Which of 8 crystals of three elements has a mean nearest-neighbour distance of 2.74 Å, within 0.01 Å? The mean nearest-neighbour distance is calculated with PBE+D3(BJ) in VASP, one candidate at a time. The mean atomic mass of every candidate is already known and is listed below.

```
candidate                  mean atomic mass (u)
Sn4SeS7 (Cm)                                 65
Mg2IBr3 (P3m1)                               69
W4TeSe7 (Cm)                                118
TiSeS (Imm2)                                 53
RbCdF3 (cubic perovskite)                    51
SrPbO3 (P6_3mc)                              69
PtSeS (P-3m1)                               102
ZnHgI4 (P-4m2)                              129
```

For crystals of three elements, earlier results show that mean atomic mass and mean nearest-neighbour distance mostly rise together: a higher mean atomic mass usually means a larger mean nearest-neighbour distance. The choice follows from this.

The search starts with PtSeS, which gives 2.46 Å. The value falls short of the target, which points to a crystal with a higher mean atomic mass. ZnHgI4 has 129 u, and its calculation gives 2.74 Å. No further crystals need to be checked, since this one is within the tolerance of the target.